## Screening crystals of space group R3 for a given mean nearest-neighbour distance

Among 11 crystals of space group R3, one with a mean nearest-neighbour distance of 1.998 Å, within 0.030 Å, is sought. Calculations use PET-OMat-S in UPET 0.3.1, for one candidate at a time.

For all candidates, the mean atomic mass is known in advance. It is given below.

```
candidate   mean atomic mass (u)
ScAlIn2O6                   39.8
Fe2RuBiO6                   51.8
ScAlFe2O6                   28.0
Li2TaAsO6                   36.6
HfFe2PbO6                   59.3
Ti2FeRuO6                   34.9
Ge7Sn5                      91.8
InCo3O6                     38.8
TiNiBi2Te6                 129.0
HfNi2SnO6                   51.1
Cr2BiSbO6                   53.1
```

The choice follows a trend seen in earlier results for crystals of space group R3. Those with a higher mean atomic mass mostly have a larger mean nearest-neighbour distance. Fe2RuBiO6 is calculated first. It gives 2.031 Å. The result is too high. We turn to a lower mean atomic mass and choose HfNi2SnO6 (51.1 u). It yields 2.050 Å. The calculation for HfNi2SnO6 moved away from the target. So the rule based on the mean atomic mass does not always hold. The search proceeds. Since the result is too high, ScAlIn2O6 comes next. Its mean atomic mass of 39.8 u is lower. The calculation gives 2.007 Å. The crystal matches the target within the tolerance. The search ends.